For Cu2PbPN (P4/mmm) I looked for the pressure that gives a lattice parameter a of 3.843 Å, accepting a deviation of up to 0.002 Å. The calculations were done with PET-OMat-S in UPET. For this check, calculations are possible at 0, 2, 4 and 6 GPa only, and I cannot add intermediate settings.

At 0 GPa the result is 3.865 Å.

The value so far is too high. Since pressure usually shortens the lattice parameters, I moved to 2 GPa, which gave 3.854 Å.

From the last two runs, a linear estimate points to about 4.0 GPa, so I chose 4 GPa as the nearest available setting. It gives 3.842 Å.

The result is within tolerance of the target, so no further runs are needed. Total: three runs.